Picking a crystal by its ionisation energy among films with (111) faces

So we have 11 films with (111) faces to pick from. Target ionisation energy: 5.2 eV, tolerance 0.2 eV. Calculations are HSE06@PBE in GPAW, one crystal at a time. The structures weren't relaxed with the same method. That was done beforehand with PBEsol.

Earlier calculations gave the band gap for every candidate. The table lists them.

```
candidate      crystal structure                               film  band gap (eV)
K2Na4S3(111)                   –             11 Å, K at the surface          2.234
SrF2(111)               fluorite                             13.3 Å          8.490
CaICl(111)                     –              8 Å, I at the surface          5.591
Cs2TeCl6(111)              Fm-3m                              6.0 Å          3.578
Si4Cl(111)                     –  13 Å, H-capped, Cl at the surface          1.496
SnF2(111)               fluorite                             13.4 Å          4.556
Cs2SnCl6(111)              Fm-3m                             17.9 Å          4.101
Mg2Si(111)          antifluorite                             11.0 Å          0.998
SrCl2(111)              fluorite                              4.0 Å          6.367
Na2Te(111)          antifluorite                              8.4 Å          2.916
Cs2ZrI6(111)               Fm-3m                             13.3 Å          3.076
```

Earlier results on films with (111) faces tell us something. Band gaps and ionisation energies mostly rise together there. A larger band gap points to a higher ionisation energy. That guides the search. Let's begin with SnF2(111). We get 6.3 eV. The value is too high, so we move to a smaller band gap. We take Cs2ZrI6(111) (3.076 eV) and get 6.2 eV. Too high. So next we want a smaller band gap. That's K2Na4S3(111), at 2.234 eV. It gives 3.1 eV. From the last two points, a straight line gives a band gap of roughly 2.804 eV. Na2Te(111) is closest among the rest, at 2.916 eV. We get 4.6 eV. That was four runs in total. Put the results next to the search rule and we get a window for the band gap, from 2.916 eV to 3.076 eV. None of the untried crystals fits in that window. The nearest value we saw was for Na2Te(111): 4.6 eV.